The task in this entry is to find the thickness of a film with (010) faces at which the mean nearest-neighbour distance of TiSi (Pnma) comes to 2.439 Å, with a tolerance of 0.001 Å. I use r2SCAN in the unnamed code. I can only run calculations at the following settings: 5.4, 7.2, 9.1 and 10.9 Å.

The run at 10.9 Å comes first and gives 2.451 Å. I began at an extreme setting, and the value came out too high. That leaves the settings on a single side, and of these I take 7.2 Å next. The result is 2.445 Å. That moved toward the target without reaching it. I continue in the same direction to 5.4 Å and get 2.439 Å. This is within the tolerance, so I stop here.